At what pressure does CaMgSO (R3m) reach a band gap of 2.265 eV, to within 0.009 eV? Calculations with PBEsol in VASP 6.6.1 can settle this. You can't pick an arbitrary value here. Runs are possible only at 0, 2.5, 5 and 7.5 GPa.

At 0 GPa the result is 2.091 eV. Too low on the first try, and that try was already at one end of the range. So the remaining candidates all lie on one side, and the next run uses 5 GPa, giving 2.209 eV. Drawing a straight line through the last two points puts the target near 7.4 GPa. The closest setting I can use is 7.5 GPa, and it gives 2.262 eV. That meets the target within the tolerance, and the search ends here.

Below is a summary of every calculation mentioned above, listed in the order it was done.

```json
[
  {"pressure (GPa)": 0, "band gap (eV)": 2.091},
  {"pressure (GPa)": 5, "band gap (eV)": 2.209},
  {"pressure (GPa)": 7.5, "band gap (eV)": 2.262}
]
```